# Search among crystals of three elements for a set volume per atom

Using GPAW 26.7.0 with r2SCAN, candidates among 15 crystals of three elements are calculated one by one until one has a volume per atom of 33.93 Å³, within 0.50 Å³.

The mean atomic mass, already known, is listed for each candidate:

```
candidate  structure  mean atomic mass (u)
Zr6NiSn2       P-62m                    94
CaAgAs         P-62m                    74
GePb6C5         Pmm2                   115
MgGeO2          R-3m                    32
Li8SeS3        Pm-3m                    19
Sr2PdSe3        Immm                    86
MgZn2S3         P3m1                    42
SrCu2O2     I4_1/amd                    49
ZnHgSe2         P3m1                   106
Ni2PtSi6      I4/mmm                    53
Hf2ZnSi       P4/mmm                   113
Ru3MoGe4          R3                    86
In2AsP        Pmn2_1                    84
Si5Ge6Sn          Pm                    58
AgInTe2        P-4m2                   119
```

Among crystals of three elements, a higher mean atomic mass mostly goes with a larger volume per atom, according to earlier results. The choice follows this.

First candidate: CaAgAs, with a volume per atom of 21.46 Å³. To bring the value up, AgInTe2 is chosen (mean atomic mass 119 u, higher). Result: 33.82 Å³. That matches. Search done after two runs.